## Which crystal to pick among crystals of space group P4_2nm for a target band gap

This entry follows a search among 8 crystals of space group P4_2nm for a band gap of 1.85 eV, to within 0.10 eV. Each candidate was calculated in turn with PBEsol in VASP 6.6.1.

For reference, here is the mean nearest-neighbour distance of every candidate, taken from previous calculations.

\begin{tabular}{lr}
\hline
candidate & mean nearest-neighbour distance (Å) \\
\hline
MgB2H8 & 1.300 \\
CdB2H8 & 1.306 \\
TaNbGeO6 & 2.008 \\
TiNbAlO6 & 1.923 \\
ZrCuTeO6 & 1.969 \\
MgTaNbO6 & 1.988 \\
TaNbZnO6 & 1.991 \\
TaNbMnO6 & 1.998 \\
\hline
\end{tabular}

Within crystals of space group P4_2nm, the mean nearest-neighbour distance and the band gap have mostly moved in opposite directions in earlier results: a larger mean nearest-neighbour distance, a smaller band gap. That helps decide where to look. The search begins with CdB2H8, which gives 3.63 eV. Since the value is too high, the next candidate should have a larger mean nearest-neighbour distance. That is TiNbAlO6, at 1.923 Å, and it yields 1.87 eV. That settles it. This crystal is the one looked for, after two runs in total.